## Searching crystals of three elements for a wanted effective electron mass

Suppose we want a crystal with an effective electron mass of 0.179 mₑ, give or take 0.040 mₑ, among 9 crystals of three elements. We calculate the effective electron mass of the candidates one by one with TASK, using VASP. Keep in mind that a different method, HSE06+D3, was used to relax the crystal structures before these calculations were done.

For each candidate, the minimum direct gap is known from previous calculations. These values are collected here.

| candidate | minimum direct gap (eV) |
|---|---|
| Bi4Sb2Se3 (P-3m1) | 0.959 |
| AsOF (Cc) | 5.626 |
| In2TeSe (P-3m1) | 1.323 |
| H3CF (P2_1/c) | 9.823 |
| H7C11N (P2_1/c) | 2.662 |
| Bi4P2Se3 (P-3m1) | 1.049 |
| La2Te2S (R-3m) | 2.200 |
| GaBN2 (P-6m2) | 2.843 |
| ZnH6C2 (P2_1/c) | 6.335 |

A useful guide here comes from earlier results for crystals of three elements. In these, a larger minimum direct gap is mostly found together with a larger effective electron mass, and we chose candidates accordingly.

We begin the search with H7C11N and obtain an effective electron mass of 1.830 mₑ. This is too high, so we next take a crystal with a smaller minimum direct gap: Bi4Sb2Se3, whose minimum direct gap is 0.959 eV. It gives 0.117 mₑ. If the result changes linearly with the minimum direct gap through the last two points, the target lies at about 1.021 eV. We therefore take Bi4P2Se3, whose minimum direct gap of 1.049 eV is the closest left, and get 0.161 mₑ. So this is the crystal that was sought, and the search ends at this point.